At what biaxial strain in the (0001) plane does the band gap of MoSe2 (P6_3/mmc) come to 0.692 eV, within 0.006 eV? To find out, calculations were run with PBE+D3(BJ) in GPAW 26.7.0. Calculations are available only at the settings -2.4, -1.2, 0, +1.2 and +2.4 %.

The initial run is made at 0 % and gives 0.719 eV. Since the result is too high and its dependence on the setting is not yet known, a second calculation is made at +1.2 %, giving 0.689 eV. This meets the target of 0.692 eV within the tolerance, and the search concludes after two runs. An interpolation between the calculated points places the exact value of 0.692 eV at roughly +1.08 %.